Here the task is to tune the biaxial strain in the (10-10) plane until the maximum zone-centre phonon frequency without LO shift of Ti (hcp) is 167.8 cm⁻¹, within 3.0 cm⁻¹. The runs are done with r2SCAN in the unnamed plane-wave code. In this exercise, calculations are limited to -2.4, -1.2, 0, +1.2 and +2.4 %.

The first run, at -2.4 %, gives 205.5 cm⁻¹. With -1.2 %, the next run gives 187.3 cm⁻¹. This is the only direction left, because the first run used the last setting at one end of the range and its value was too high. From a straight line through the last two points, the target should lie near +0.1 %. The closest setting we can use is 0 %, and there the result is 169.7 cm⁻¹. That is close enough to the target of 167.8 cm⁻¹, and we stop after three runs.

To keep track, every run mentioned above is listed here in the order in which it was made.

```
strain (%)  max. phonon at Γ, no LO shift (cm⁻¹)
-2.4                                       205.5
-1.2                                       187.3
0                                          169.7
```